# Tuning the volume per atom of GaIn3Se2S2 (P3m1) by biaxial strain in the (0001) plane

At which biaxial strain in the (0001) plane does the volume per atom of GaIn3Se2S2 (P3m1) come to 25.83 Å³, within 0.07 Å³? Calculations with PBE+D3(BJ) in Quantum ESPRESSO 7.5 answer this. Runs are available only at the following settings: -1.5, 0, +1.5 and +3 %.

At 0 %, the starting point, the result is 26.32 Å³. So far the result is too high. It is known that stretching a crystal usually gives it more volume, which points the search toward -1.5 %. That run gives 25.81 Å³. This result is close enough to the target of 25.83 Å³, and the search stops after two runs. To hit 25.83 Å³ exactly, interpolation between the runs gives a setting of about -1.44 %.